ZrN (rock salt): the pressure at which a target volume per atom is reached

It is to be determined at which pressure a volume per atom of 11.791 Å³ ± 0.020 Å³ is obtained for ZrN (rock salt). PBEsol calculations are run in Quantum ESPRESSO 7.5 for this. The runs are restricted to 0, 2.5, 5 and 10 GPa.

At 2.5 GPa, a value of 11.679 Å³ is found in the first run. It is known that pressure lowers the volume per atom. With the current value too low, the search was therefore moved to 0 GPa, which gave 11.786 Å³. The target of 11.791 Å³ is reached within the tolerance. No further settings were tried.